This part concerns ScAlGa2O6 (Cm). Using LDA calculations in GPAW, I search for the pressure at which its minimum direct gap is 3.21 eV, give or take 0.03 eV. The crystal structures used here had already been relaxed with PBE before I ran these calculations. My runs are restricted to 0, 2.5, 5 and 10 GPa.

My first calculation was at 0 GPa. The result is 2.68 eV. First run: extreme setting, value too low. Remaining settings lie on one side. Run at 2.5 GPa gives 2.83 eV. A straight line through the last two runs reaches the target at about 8.8 GPa. The nearest available setting is 10 GPa, which gives 3.22 eV. This meets the target within the tolerance, so I concluded the search after three runs.